At which biaxial strain in the (001) plane does the density of AlP (zinc blende) come to 2.471 g/cm³, within 0.006 g/cm³? We answer this with calculations using PBEsol in ABINIT 10.8.3. Only the settings -4.5, -3, -1.5 and 0 % were available for the calculations.

Starting with -1.5 %, we get 2.389 g/cm³.

The value so far is too low. Since stretching a crystal usually lowers its density, the next setting should lie on the side that corrects this, so we try -3 %, which gives 2.429 g/cm³.

A linear estimate from the last two runs puts the target near -4.6 %, so we run at -4.5 %, the closest setting available, and get 2.471 g/cm³.

This run, at -4.5 %, gives 2.471 g/cm³ and meets the target, so we stop after three runs.